In this example we ask at which share of Si replaced by Al the density of states near the Fermi level of CoSiGe (P4/nmm) reaches 0.47 states/eV per atom, within 0.01 states/eV per atom. We answer the question with calculations using LDA in GPAW. These calculations start from crystal structures that had been relaxed with r2SCAN. The available settings are limited to 0, 25, 50, 75 and 100 %, and the answer must be sought among these.

We begin at 50 % and obtain 0.59 states/eV per atom.

This is too high. Since a single run does not tell us in which direction to go, we make a second run at 25 %, which gives 0.55 states/eV per atom.

The change went the right way but fell short. A further step, to 0 %, yields 0.47 states/eV per atom.

Since this value is close enough to the target of 0.47 states/eV per atom, the search is complete. It took three runs.